Using optB86b-vdW in VASP 6.6.1, we look for the thickness of a film with (001) faces that brings the density of states near the Fermi level of CdO (rock salt) to 0.172 states/eV per atom, within 0.005 states/eV per atom. The geometries used here come from an earlier relaxation with r2SCAN. What we have to work with is a fixed set of settings, namely 4.7, 9.4, 14.1 and 18.8 Å.

We start at 18.8 Å, which gives 0.222 states/eV per atom. The first run lay at the limit of the available settings, and its value is too high. Of the settings left, 9.4 Å is taken next. The result is 0.171 states/eV per atom. So we have hit the target of 0.172 states/eV per atom within the tolerance, and it took two runs in total.